### Screening crystals that contain tin for a target volume per atom

Which of 11 crystals that contain tin has a volume per atom of 28.91 Å³, give or take 0.60 Å³? To answer this, we calculate the volume per atom of one candidate after another, using AM05 in SIESTA. Below you find the mean atomic mass of each candidate, taken as known before the search starts.

| candidate | structure | mean atomic mass (u) |
|---|---|---|
| MgSn2Bi2 | R-3m | 135.9 |
| SrSnO3 | I4/mcm | 50.9 |
| SrZrAg2Sn2 | R3m | 105.3 |
| MgSn2As2 | R-3m | 82.3 |
| TiSnO3 | cubic perovskite | 42.9 |
| Si3Sn | P-4m2 | 50.7 |
| CdSnPb2Se4 | R3m | 120.2 |
| CaSnO3 | R-3 | 41.4 |
| NbSn2BiO6 | Amm2 | 63.5 |
| NiCu2Sn | Cmcm | 76.1 |
| GeSn2N4 | P2_1/m | 52.3 |

Among crystals that contain tin, earlier results show that the volume per atom is mostly larger when the mean atomic mass is higher, which gives us a sensible order in which to test the candidates. The first candidate is NbSn2BiO6, and the calculation gives 17.02 Å³. Since we are below the target, the next candidate should have a higher mean atomic mass. We choose CdSnPb2Se4, whose mean atomic mass is 120.2 u, and get 26.98 Å³. A straight line through the last two results puts the target at a mean atomic mass of about 131.2 u. Of the candidates left, MgSn2Bi2 is closest, at 135.9 u. It gives 29.85 Å³. No untried candidate has a mean atomic mass between 120.2 u and 135.9 u, which is the range that the results so far and the guiding rule point to for the crystal we are after. The search for a crystal meeting the target of 28.91 Å³ therefore finishes after three runs without a match, and the best result remains that of MgSn2Bi2, at 29.85 Å³.